For Hf3W3C5 (Cm), the biaxial strain in the (001) plane giving a volume per atom of 12.366 Å³ within 0.010 Å³ is searched for, using r2SCAN as implemented in the unnamed code. The settings considered here are restricted to 0, +0.5, +1 and +1.5 %.

At 0 %, a value of 12.197 Å³ is obtained. It is known that stretching a crystal usually gives it more volume. With the current value too low, the calculation was therefore repeated at +1 %, which yielded 12.364 Å³. The target is thus reached within the tolerance, and the search was completed after two runs.